### Screening crystals of space group P4/mmm for a given volume per atom

I search 10 crystals of space group P4/mmm for a volume per atom of 11.6 Å³ ± 0.4 Å³, calculating one candidate after another with PBE in VASP 6.6.1.

The table shows the mean atomic mass, which is known for all candidates.

```
candidate	mean atomic mass (u)
CaOs2	140
Yb2YC	112
Al6FeCo5	43
MoF	57
Ru4Sn	105
Si3Te	53
ZrNbGe2	82
CsNdBr4	99
Dy3Be2Se	97
LaHfF5	59
```

Among crystals of space group P4/mmm, a higher mean atomic mass has mostly gone with a larger volume per atom in earlier results. This guides which candidate I try next.

First, Yb2YC: 22.7 Å³. Above the target, so the next candidate should have a lower mean atomic mass. ZrNbGe2, at 82 u, gives 19.3 Å³. That is too high, so I turn to a crystal with a lower mean atomic mass: LaHfF5, at 59 u. It gives 12.9 Å³. The linear estimate from the last two runs is a mean atomic mass near 54 u. The closest remaining candidate is Si3Te, at 53 u. It gives 18.7 Å³. For Si3Te, the value went the wrong way, which shows that the mean atomic mass is only part of the picture. With the result too high, we turn to Al6FeCo5, which has a lower mean atomic mass (43 u). Result: 11.6 Å³. That puts it within the tolerance of the target, so this is the crystal sought, found after five runs.